Selecting one of the crystals of space group Cmcm by its band gap on the k-point mesh

Among 16 crystals of space group Cmcm, we look for a band gap on the k-point mesh of 1.14 eV. A deviation of up to 0.10 eV is accepted. Candidates are calculated one by one with PBE+U, using VASP. A gap below 0.1 eV counts as zero.

We already know the formation energy of every candidate from earlier calculations. Here they are.

\begin{tabular}{lr}
\hline
candidate & formation energy (eV/atom) \\
\hline
Na3VCuO4 & -1.645 \\
Cs2KMn2O4 & -1.720 \\
CrCd2PO6 & -1.990 \\
CsHfCoF7 & -3.428 \\
Sr3CoMo2O9 & -2.501 \\
Eu2Ag2Ge3 & -0.444 \\
CoCuAsO4 & -1.333 \\
KNaMnO3 & -1.849 \\
GdDy2NbO7 & -3.744 \\
Gd3Mn2Ge3 & -0.582 \\
GdIn4Au & -0.313 \\
Rb2VF5 & -3.122 \\
Rb3MnPtO4 & -1.584 \\
TiCrO3F2 & -2.777 \\
VFeO4 & -2.072 \\
VMnCdO4 & -1.980 \\
\hline
\end{tabular}

For crystals of space group Cmcm, a higher formation energy mostly means a smaller band gap on the k-point mesh. We use this to choose the next candidate.

First candidate: Gd3Mn2Ge3. Result: 0.00 eV.

This is too low. So the next crystal should have a lower formation energy. We take Na3VCuO4, with formation energy -1.645 eV/atom. It gives 0.68 eV.

A straight line through the last two results reaches the target at a formation energy near -2.364 eV/atom. The closest candidate still left is Sr3CoMo2O9 (-2.501 eV/atom), which gives 1.46 eV.

From a straight line through the two most recent points, a formation energy of about -2.150 eV/atom is expected to meet the target. Among those left, VFeO4 (-2.072 eV/atom) is nearest, and its result is 2.31 eV.

VFeO4 breaks the rule of thumb. Its result moved away from the target. Clearly formation energy is not the only factor. We go on. Since the result is too high, we choose a crystal with a higher formation energy. This is Cs2KMn2O4, at -1.720 eV/atom. Its result is 0.00 eV.

A straight line through the last two results puts the target at a formation energy of about -1.894 eV/atom. Of the remaining candidates, KNaMnO3 comes nearest (-1.849 eV/atom). It gives 1.16 eV.

The result is within the tolerance of the target. We have found the crystal.